The biaxial strain in the (001) plane at which Ta2SbAsO8 (P1) reaches a target density

For Ta2SbAsO8 (P1), we search for the biaxial strain in the (001) plane that gives a density of 7.061 g/cm³ within 0.010 g/cm³. The calculations use PET-OMat-S in UPET. Only the settings -1.5, -0.75, 0, +0.75 and +1.5 % are open to calculation.

The first run, at 0 %, gives 6.943 g/cm³. The value so far is too low. Since stretching a crystal usually lowers its density, the next run moves to −0.75 %, which gives 7.017 g/cm³. A straight line through the last two runs reaches the target at about −1.20 %. The nearest available setting is −1.5 %, and it gives 7.090 g/cm³. The target of 7.061 g/cm³ lies between the results for −1.5 % and −0.75 %, two neighbouring settings, but neither result falls within the tolerance. The closer of the two is −1.5 %, with 7.090 g/cm³. A straight line between both results reaches the target at about −1.20 %.